Target: a volume per atom of 11.985 Å³ for MgCo6Si3Ge3 (P-6m2), within 0.020 Å³. Setting: pressure. Method: PET-OMAD-S in UPET 0.3.1. The available settings are limited to 0, 1.5, 3 and 6 GPa.

Run one is at 3 GPa and comes out at 11.878 Å³.

So far the result is too low, and pressure lowers the volume per atom. That points to 1.5 GPa, and the run there gives 11.975 Å³.

That falls within tolerance, which finishes the search in two runs.